In this exercise, we search 12 crystals that contain aluminium for one with a band gap of 4.9 eV, to within 0.2 eV. Each candidate is calculated separately with HSE06@PBE in GPAW. The structures used here come from an earlier relaxation with r2SCAN.

The table below lists the mean atomic mass of each candidate, which is already known.

| candidate | structure | mean atomic mass (u) |
|---|---|---|
| AlGaB4N6 | Pm | 19 |
| LaYAl2O6 | P2_1/c | 38 |
| Al2Ga3InP6 | C2 | 47 |
| AlIn3BP5 | Cm | 54 |
| YAl2BiO6 | P-3m1 | 45 |
| AlN | wurtzite | 20 |
| AlInCdTe4 | I-4 | 109 |
| AlGa2P3 | C2 | 43 |
| Al7BN8 | P3m1 | 19 |
| AlGaBAs3 | P3m1 | 55 |
| AlF3 | R-3c | 21 |
| Al2O3 | C2/m | 20 |

To choose the next candidate, we use a trend seen in earlier results for crystals that contain aluminium: those with a higher mean atomic mass mostly have a smaller band gap.

First we calculate Al2Ga3InP6 and obtain 2.3 eV. Since we are below the target, we move to a lower mean atomic mass and try AlF3, with a mean atomic mass of 21 u. This gives 10.5 eV. A linear estimate gives a mean atomic mass of about 39 u for the target. The nearest remaining candidate is LaYAl2O6 (38 u), which gives 5.0 eV. This lies within the tolerance of the target, so we have found our crystal.